**Matching a target band gap within crystals of two elements**

The aim is to find, among 12 crystals of two elements, a crystal with a band gap of 1.69 eV, to within 0.30 eV. Each candidate is calculated in turn with r2SCAN in GPAW. The geometries come from an earlier relaxation with PBE. The mean atomic mass is already known for each candidate, as listed below.

| candidate | structure | mean atomic mass (u) |
|---|---|---|
| SiGe | P-6m2 | 50.4 |
| Ge3Sn4 | C2/m | 99.0 |
| AlAs | wurtzite | 51.0 |
| Li2O | antifluorite | 10.0 |
| PbTe | P6_3/mmc | 167.4 |
| MgF2 | Pa-3 | 20.8 |
| Si3N4 | I-43d | 20.0 |
| SiO2 | I4_1/amd | 20.0 |
| La3Ga | Cu3Au type | 121.6 |
| InP | rock salt | 72.9 |
| Zr3N4 | I-43d | 47.1 |
| MoAs | P6_3/mmc | 85.4 |

Within crystals of two elements, earlier results link a higher mean atomic mass to a smaller band gap in most cases. I let this steer the search. I start with La3Ga, which gives 0.00 eV. Below the target, so the next candidate should have a lower mean atomic mass. Ge3Sn4, at 99.0 u, gives 0.00 eV. That is too low, so I turn to a crystal with a lower mean atomic mass: InP, at 72.9 u. It gives 0.00 eV. Since the value falls short, I move to a lower mean atomic mass and choose Zr3N4 (47.1 u). The result is 1.89 eV. The result is close enough to 1.69 eV. I take this crystal as the answer.